A search among crystals of three elements for a given minimum direct gap

Among 12 crystals of three elements, a crystal is sought whose minimum direct gap is 1.5 eV, to within 0.1 eV. For this purpose the minimum direct gap is calculated candidate by candidate with LDA using GPAW. The geometries had been obtained in advance by relaxation with r2SCAN+D3(BJ).

The mean atomic mass of each candidate is already known and is listed in the table below.

\begin{tabular}{lr}
\hline
candidate & mean atomic mass (u) \\
\hline
WMo3S8 (Cm) & 60.68 \\
AlB3N4 (Imm2) & 14.43 \\
TiCl2F2 (Cmmm) & 31.35 \\
AlB7N8 (Cm) & 13.42 \\
AlB7N8 (Fmm2) & 13.42 \\
HfSeS (Cm) & 96.51 \\
WSeS (R3m) & 98.29 \\
AlBN2 (Pmm2) & 16.45 \\
In6Se5S (Cm) & 92.99 \\
MgGeO3 (Pnma) & 28.99 \\
SnBr2F2 (Cmmm) & 63.30 \\
GaInSe2 (P3m1) & 85.62 \\
\hline
\end{tabular}

In earlier results for crystals of three elements, the minimum direct gap mostly falls as the mean atomic mass rises, a higher mean atomic mass going with a smaller minimum direct gap. This trend guides the selection.

For the first candidate, HfSeS, the calculation gives 1.3 eV. This result is too low, so a crystal with a lower mean atomic mass is taken next: In6Se5S, with a mean atomic mass of 92.99 u. It gives 0.2 eV. Against the expectation from the rule of thumb, the value for In6Se5S lies further from the target. It follows that the mean atomic mass is not all that matters, and further candidates are examined. To raise the result, a crystal with a lower mean atomic mass is required, and WMo3S8, with 60.68 u, is selected. It gives 1.5 eV. This crystal meets the target of 1.5 eV within the tolerance and is thus the one that was sought. The search required three runs.